Which of 10 crystals that contain phosphorus has an effective electron mass of 0.47 mₑ, within 0.01 mₑ? The effective electron mass is calculated for one candidate at a time with PBE in GPAW 26.7.0.

For each candidate, the band gap from earlier calculations is as follows.

```
candidate            band gap (eV)
ZnAl2P2I2 (P1)                0.92
KMgP (P4/nmm)                 1.69
YScP2O8 (I-4m2)               4.20
AgPN2 (I-42d)                 1.87
AlIn5P6 (P-4m2)               0.76
Al4SbAs2P (P3m1)              0.49
LiPSe2 (Cc)                   0.84
Al5InP6 (P3m1)                1.41
Al5InAsP5 (R3)                1.86
K3NbAg6P2S12 (I222)           1.14
```

The choice is guided by earlier results for crystals that contain phosphorus, in which the effective electron mass is mostly larger where the band gap is larger. Starting with YScP2O8, the result is 3.43 mₑ. Too high, so the search turns to a smaller band gap, choosing K3NbAg6P2S12 (1.14 eV), which gives 0.46 mₑ. It is thus the crystal sought, found after two runs.